# Finding the share of Te replaced by S that gives CdTe (zinc blende) a desired Poisson's ratio

We want to find the share of Te replaced by S at which CdTe (zinc blende) has a Poisson's ratio of 0.3713, to within 0.0010, using PBEsol calculations in VASP. Calculations are available only at the following settings: 0, 25, 50, 75 and 100 %.

At 75 %, the first run gives 0.3665. This is too low, and from one run alone we cannot tell which way to go. A second run at 25 % gives 0.3559.

A linear estimate from the last two points puts the target near 98 %, so we run at 100 %, the closest setting, and obtain 0.3716. The result lies within the tolerance of the target value, so no further runs are needed.

Each run mentioned above appears in the table that follows, listed in the sequence in which it was made.

```
share replaced (%)  Poisson's ratio
75                           0.3665
25                           0.3559
100                          0.3716
```